Thickness of a film with (11-20) faces as a route to a target band gap in AlBPN (P3m1)

The thickness of a film with (11-20) faces is varied until the band gap of AlBPN (P3m1) comes to 1.55 eV, within 0.02 eV. The runs use PBE in CP2K. A run can be set up at 6.3, 7.9, 9.5 and 11.1 Å, but not at any other setting.

The first setting is 6.3 Å, and it gives 1.95 eV. The first run used a setting at one end of the range, and its result was too high. Only settings on one side of it remain. The next run uses 9.5 Å and gives 1.65 eV. The last step went the right way but not far enough. The next run, further on at 11.1 Å, gives 1.56 eV. This is within the tolerance. The search is complete.